# Searching crystals of space group I-4 that contain sulfur for a chosen minimum direct gap

The task is to find which of 12 crystals of space group I-4 that contain sulfur has a minimum direct gap of 2.613 eV, within 0.080 eV. The minimum direct gap is calculated for one candidate at a time with PBEsol in VASP 6.6.1. Each candidate's mean atomic mass is known in advance. The values are:

```json
[
  {"candidate": "Li2AlInS4", "mean atomic mass (u)": 35.49},
  {"candidate": "CuAgHgSiS4", "mean atomic mass (u)": 66.04},
  {"candidate": "GaAgSnS4", "mean atomic mass (u)": 60.65},
  {"candidate": "SiGeS4", "mean atomic mass (u)": 38.16},
  {"candidate": "CdAgAuSiS4", "mean atomic mass (u)": 71.70},
  {"candidate": "ZnAgPS4", "mean atomic mass (u)": 47.49},
  {"candidate": "InAsS4", "mean atomic mass (u)": 53.00},
  {"candidate": "AlGaS5", "mean atomic mass (u)": 36.71},
  {"candidate": "GeCS4", "mean atomic mass (u)": 35.48},
  {"candidate": "SiPbS4", "mean atomic mass (u)": 60.59},
  {"candidate": "HfZnCu2S4", "mean atomic mass (u)": 62.40},
  {"candidate": "Zr2HfSnS8", "mean atomic mass (u)": 61.34}
]
```

In earlier results for crystals of space group I-4 that contain sulfur, the minimum direct gap has mostly been smaller where the mean atomic mass is higher, so the mean atomic mass serves as a guide for picking candidates. Our first calculation, for GaAgSnS4, gives a minimum direct gap of 1.377 eV. Since the value is too low, we pick SiGeS4, whose mean atomic mass is lower at 38.16 u. The calculation gives 2.572 eV. Since this matches 2.613 eV within the tolerance, the search ends with this crystal.